Finding the pressure that gives Hf2TiO6 (I4/mmm) a target band gap

At which pressure does the band gap of Hf2TiO6 (I4/mmm) reach 1.529 eV, within 0.005 eV? Calculations with PBEsol in ABINIT 10.8.3 answer this. Runs are possible at 0, 4, 8 and 16 GPa and at no other setting.

The search begins with a run at 0 GPa, which gives 1.435 eV. Next comes 8 GPa, which gives 1.486 eV. It is chosen because the first run, made at the extreme setting, gave a value that was too low, so only settings on the opposite side are left to try. A linear estimate based on the last two runs gives about 14.7 GPa. Running at the nearest setting, 16 GPa, yields 1.530 eV. This meets the target of 1.529 eV within the tolerance, and the search ends.

The table below lists every run described above, in the order in which it was made.

```json
[
  {"pressure (GPa)": 0, "band gap (eV)": 1.435},
  {"pressure (GPa)": 8, "band gap (eV)": 1.486},
  {"pressure (GPa)": 16, "band gap (eV)": 1.530}
]
```